Search over biaxial strain in the (001) plane for a target volume per atom in MoSiGe (I4mm)

At which biaxial strain in the (001) plane does the volume per atom of MoSiGe (I4mm) come to 14.3 Å³, to within 0.1 Å³? Calculations with LDA in Quantum ESPRESSO are used to answer this. Calculations are available only at the following settings: 0, +0.8, +1.6 and +2.4 %.

The initial setting is 0 %, and the corresponding result is 13.8 Å³. So far the result is too low. It is known that stretching a crystal usually gives it more volume. The search therefore moves to +0.8 %, which yields 14.0 Å³. The direction of the last step was correct, but its size was too small. Continuing in the same direction, the run at +1.6 % gives 14.1 Å³. Since the value approached the target without reaching it, the next setting, +2.4 %, lies further in the same direction. The result is 14.3 Å³. With this result inside the tolerance, the search is complete after four runs.